Using PBE+D3(BJ) in GPAW 26.7.0, we searched for the biaxial strain in the (0001) plane at which the minimum direct gap of GaIn3Se2S2 (P3m1) equalled 0.55 eV within 0.02 eV. The available settings were -1.5, 0, +1.5 and +3 %, and no calculations were made between or beyond them.

A first run was made at -1.5 %. It gave 0.78 eV. With the first run at the end of the available range and its result too high, every remaining candidate lay on one side. We took +1.5 % next and obtained 0.37 eV.

A straight line through the last two runs reached the target at about +0.2 %. The nearest available setting was 0 %, which gave 0.54 eV. The value was within the tolerance of the target, which ended the search.